The question here is at which strain along [001] under uniaxial stress the transverse strain of W7Mo (P-4m2) reaches 0.33 %, within 0.03 %. We'll answer it with PBE calculations in CP2K 2026.2. Keep in mind that the choices are -1.6, -0.8, +0.8 and +1.6 %. We can't do a run at any other setting.

At +0.8 %, the result is −0.15 %.

We know that a crystal that is stretched in one direction usually shrinks across it. With the current value too low, the sensible next step is −0.8 %, and that gives 0.16 %.

A straight line through the last two runs hits the target at about −1.68 %. The nearest setting we can use is −1.6 %, which gives 0.33 %.

That lands inside the tolerance around the target of 0.33 %, so we stop.